For TaNbV2N4 (Pmm2), the biaxial strain in the (001) plane is sought at which the density equals 9.194 g/cm³ within a tolerance of 0.020 g/cm³. The density is calculated with PBEsol using GPAW 26.7.0. Calculations are available only at 0, +1, +2 and +3 %.

At 0 %, the starting point, the calculation gives 9.329 g/cm³. Because stretching a crystal usually lowers its density, a value that is too high points to +2 % as the next setting. This run gives 9.064 g/cm³. On a linear estimate from the last two points, the target would be met at about +1.0 %. A run at +1 %, the nearest setting available, gives 9.196 g/cm³. This satisfies the tolerance. The search therefore ends, having required three runs in total.